The task here is to find the shear strain between [110] and [001] at which the mean nearest-neighbour distance of TiO2 (I4_1/amd) comes to 1.928 Å, within 0.001 Å. We answer it by calculation with PET-MAD-S 1.6 in UPET. Only a discrete set of settings can be examined here, namely 0, +1.5, +3 and +4.5 %.

At 0 %, the starting point, the result is 1.933 Å. The first run used a setting at one end of the available range, and its value came out too high. Only the settings on one side of it therefore remain, and the next is +3 %, which gives 1.925 Å. A straight line through the last two runs reaches the target at about +1.9 %. The nearest setting available is +1.5 %, which gives 1.928 Å. This is close enough to the target, and no further run is needed.